To pin down the biaxial strain in the (001) plane at which GaN (zinc blende) had a volume per atom of 11.243 Å³, within 0.020 Å³, a series of PBEsol runs was made in VASP 6.6.1. Only a fixed set of settings was available for the simulations: -2.4, -1.2, 0, +1.2 and +2.4 %.

The search began at 0 %, which gave 11.364 Å³. The value so far was too high. Since stretching a crystal usually gives it more volume, the next run used -2.4 %, which gave 11.097 Å³. Drawing a straight line through the two latest results suggested about -1.1 %. The nearest setting, -1.2 %, gave 11.235 Å³. This result fell within the tolerance, so no further runs were needed. In all, the search took three runs.